For InSb (zinc blende), the question is which strain along [111] under uniaxial stress gives a density of 5.711 g/cm³, within 0.005 g/cm³. Calculations with PBEsol, run in Quantum ESPRESSO, are used to answer it. The data set covers the settings -1.6, -0.8, 0, +0.8 and +1.6 % and no others.

A first calculation at -1.6 % yields 5.734 g/cm³. Because stretching a crystal usually lowers its density, a result that is too high tells us which side to search on. The next run uses -0.8 % and gives 5.710 g/cm³. The value is within the tolerance, which completes the search after two runs. Between the calculated points, an interpolation places exactly 5.711 g/cm³ at roughly -0.833 %.